## Pressure needed for Sb (Pm-3m) to reach a target lattice parameter a

The objective was a lattice parameter a of 2.9858 Å (tolerance 0.0040 Å) for Sb (Pm-3m), adjusted through the pressure. Runs were done in Quantum ESPRESSO with WC. Runs were restricted to 0, 1.5, 3, 4.5 and 6 GPa.

The starting point was 0 GPa. The result was 3.0730 Å. It was known that pressure usually shortens the lattice parameters. As the current value was too high, the search moved to 3 GPa, which gave 3.0253 Å. A linear estimate from the last two results put the target at about 5.5 GPa. The run was made at 6 GPa, the closest setting, and gave 2.9856 Å. This satisfied the target value, 2.9858 Å, within the tolerance. The search was stopped after three runs.